We search 14 crystals that contain titanium for a density of 5.8 g/cm³, within 0.1 g/cm³, calculating one candidate at a time with PBEsol in VASP 6.6.1. We start with what we have, the mean atomic mass of every candidate:

```
candidate    structure  mean atomic mass (u)
Y2TiAlO6        P4/mmm                    35
Nd2TiZnO6       P4/mmm                    50
HfTiSiGe          Pmmm                    82
Mg2ZrTiO6           R3                    28
SrCaTi2O6           R3                    32
RbKTiCl6         F-43m                    43
Sr2TiGeO6        Fm-3m                    39
Ti2VMo2N5         I4mm                    41
TiV3Pd4Si4          Pm                    62
TiSiSn2O8          P-1                    37
Ti5NiSi3Ge3       Imm2                    50
BaTi2PbO6        Fm-3m                    54
TiGaO3             R3c                    33
TiGaP            P-62m                    50
```

Earlier results for crystals that contain titanium show that those with a higher mean atomic mass mostly have a higher density. We use that to pick which candidate to try.

The first candidate is BaTi2PbO6, which gives 7.2 g/cm³. The result is above the target, so we go for a lower mean atomic mass. With Ti2VMo2N5, at 41 u, we get 7.2 g/cm³. That is too high, so we pick a crystal with a lower mean atomic mass: Mg2ZrTiO6, at 28 u, which gives 4.4 g/cm³. That is too low, so we pick a crystal with a higher mean atomic mass: TiSiSn2O8, at 37 u, which gives 5.8 g/cm³. This crystal meets 5.8 g/cm³, and we need to look no further.